The task is to find the biaxial strain in the (110) plane that brings the density of Ba2HfTiO6 (P4/mmm) to 7.512 g/cm³, within 0.020 g/cm³. Calculations with PET-OMAD-S in UPET 0.3.1 answer it. At present the workflow accepts just the settings -3.6, -2.4, -1.2 and 0 %.

At 0 %, the first calculation yields 7.386 g/cm³.

The result so far is too low. Since stretching a crystal usually lowers its density, the search moves to -2.4 %, which gives 7.635 g/cm³.

A straight line through the last two runs reaches the target at about -1.2 %. The nearest available setting is -1.2 %, and it gives 7.509 g/cm³.

The value is close enough to 7.512 g/cm³, so no further runs follow.

The table below lists all runs described above, in the order in which we made them.

```json
[
  {"strain (%)": 0, "density (g/cm³)": 7.386},
  {"strain (%)": -2.4, "density (g/cm³)": 7.635},
  {"strain (%)": -1.2, "density (g/cm³)": 7.509}
]
```